Finding the share of Pt replaced by Pd that gives PtSi (Pnma) the wanted lattice parameter b

The question addressed here is at which share of Pt replaced by Pd the lattice parameter b of PtSi (Pnma) reaches 3.61 Å, within 0.01 Å, and calculations with the unnamed code at the r2SCAN level are used to answer it. It should be kept in mind that the available settings are limited to 0, 25, 50, 75 and 100 %.

The opening run is made at 25 % and returns 3.59 Å.
This value is too low, and since a single run cannot show which direction to take, a second run is made at 75 %, giving 3.51 Å.
Since the last step led away from the target, the calculation is placed on the other side at 0 % and returns 3.61 Å.
Since this meets the target of 3.61 Å within the tolerance, the search ended here, having required three runs in all.